Which of 13 crystals of space group Imm2 has an effective hole mass of 0.208 mₑ, within 0.006 mₑ? Candidates are calculated one at a time with LDA using VASP 6.6.1. The table below lists the minimum direct gap of each candidate. These values come from earlier calculations.

| candidate | minimum direct gap (eV) |
|---|---|
| Ga3SbAsP | 0.295 |
| YScAlN3 | 0.916 |
| GaIn2AsP2 | 0.537 |
| ZnCd2Te2Se | 0.542 |
| ZnCdHgS3 | 0.565 |
| B3SbAsP | 0.498 |
| Al3Sb2As | 1.035 |
| Al3SbAsP | 1.104 |
| AlIn2AsP2 | 1.026 |
| Al4GaAs5 | 1.358 |
| Al2GaSb2As | 0.523 |
| MgZn2Te3 | 1.554 |
| Al2GaAs3 | 1.422 |

Earlier results for crystals of space group Imm2 show a trend. Those with a larger minimum direct gap mostly have a larger effective hole mass. This trend guides the choice of candidates.

The first crystal tried is GaIn2AsP2, with an effective hole mass of 0.100 mₑ. The value falls short of the target. The search moves to a larger minimum direct gap. AlIn2AsP2 has 1.026 eV and gives 0.165 mₑ. The last two results, joined by a straight line, suggest a minimum direct gap of about 1.349 eV. Al4GaAs5 is nearest among those left, at 1.358 eV. It gives 0.206 mₑ. This matches the target of 0.208 mₑ within the tolerance. The search ends with this crystal.